## Target volume per atom for Sr2ZrSnO6 (P4/m): search over biaxial strain in the (001) plane

The aim is to find the biaxial strain in the (001) plane at which Sr2ZrSnO6 (P4/m) has a volume per atom of 13.288 Å³, to within 0.030 Å³. Calculations use PBEsol in GPAW. Only the settings -1, 0, +1 and +2 % can be computed, and the search is restricted to them.

We start at +1 % and obtain 13.666 Å³. So far the result is too high. It is known that stretching a crystal usually gives it more volume. This points to 0 % as the next setting, which yields 13.471 Å³. The straight line through the last two results meets the target at roughly -0.9 %. Running at the nearest setting, -1 %, gives 13.289 Å³. With this, the target is met and the search is complete.

Every run described above appears in the following table, in order of execution.

<table>
<tr><th>strain (%)</th><th>volume per atom (Å³)</th></tr>
<tr><td>1</td><td>13.666</td></tr>
<tr><td>0</td><td>13.471</td></tr>
<tr><td>-1</td><td>13.289</td></tr>
</table>